## The mean nearest-neighbour distance across crystals that contain magnesium and the search for a match

We searched 11 crystals that contain magnesium for a mean nearest-neighbour distance of 2.7379 Å (within 0.0300 Å). The mean nearest-neighbour distance of each candidate was computed in turn with PBEsol in GPAW. Below, the candidates are listed together with their known mean atomic mass.

| candidate | mean atomic mass (u) |
|---|---|
| Mg2Ge2SeC2S (Fmm2) | 41 |
| MgPb2SeS2 (P3m1) | 97 |
| Mg2SbCl (R3m) | 51 |
| MgZnTe2 (Cm) | 86 |
| Mg4GeBr4 (P-43m) | 54 |
| SrMg (CsCl type) | 56 |
| Mg2ZrTiO6 (Pmm2) | 28 |
| Mg3Sn2S2 (R-3m) | 53 |
| MgCr2O4 (spinel) | 27 |
| Mg3Ag2Te4 (P-43m) | 89 |
| Mg3WO6 (R-3) | 35 |

We are guided by earlier results for crystals that contain magnesium, in which a higher mean atomic mass mostly came with a larger mean nearest-neighbour distance.

The search starts with Mg2SbCl, which gives 2.6296 Å.

Since the value is too low, the next candidate should have a higher mean atomic mass. We chose Mg4GeBr4, with 54 u, and found 2.7352 Å.

That result lies within the tolerance, which makes this crystal the one sought. The search took two runs in total.